### Finding the strain along [010] under uniaxial stress that gives Mo4SeS7 (Cm) a chosen band gap

We want the band gap of Mo4SeS7 (Cm) to come to 0.773 eV, give or take 0.008 eV, by changing the strain along [010] under uniaxial stress. Each run is a calculation with PBEsol in SIESTA 5.4.2. The atomic positions and cell shapes come from an earlier relaxation with r2SCAN+D3(BJ). Only the following settings are available for runs: 0, +0.5, +1 and +1.5 %.

A first calculation at +1.5 % yields 0.715 eV. An initial calculation at the limit of the range gave a value below the target. Only settings in one direction are therefore left, and +0.5 % follows with 0.791 eV.

The target is enclosed by the runs at +0.5 % and +1.5 %, and the setting +1 % lies between them. There we find 0.753 eV. Between +0.5 % and +1 %, which are adjacent settings, the result crosses the target of 0.773 eV. Neither of them is within the tolerance, however. Of the two, +0.5 % comes closest with 0.791 eV. Drawing a straight line between the two results, we would expect the target at about +0.74 %.